Using PBEsol in CP2K, the volume per atom is calculated for candidates from 8 crystals of space group R3m in turn until one lies within 0.8 Å³ of 22.8 Å³.

The candidates and their known mean atomic mass are as follows.

| candidate | mean atomic mass (u) |
|---|---|
| ZrHf2N2 | 95.24 |
| Sr2HgPt | 142.73 |
| NaCNO | 16.25 |
| Sr2CdPt | 120.68 |
| In5SbAs4 | 99.55 |
| Sr2ZnPt | 108.93 |
| Zn4CdSe2S3 | 62.81 |
| Ge4TeSe3 | 81.88 |

For crystals of space group R3m, earlier results link a higher mean atomic mass with a larger volume per atom in most cases. Candidates are picked on that basis. Sr2HgPt is calculated first and gives 35.4 Å³. Since the value is above the target, a crystal with a lower mean atomic mass is chosen next. This is Ge4TeSe3 (81.88 u), which gives 24.0 Å³. Joining the two most recent results by a straight line indicates a mean atomic mass of about 75.47 u. Among those left, Zn4CdSe2S3 (62.81 u) lies nearest and gives 21.8 Å³. No remaining candidate has a mean atomic mass between 62.81 u and 81.88 u, which is where the results and the search rule place the wanted crystal. The search therefore ends without a match after three runs. Of the crystals computed, Zn4CdSe2S3 came closest, with 21.8 Å³.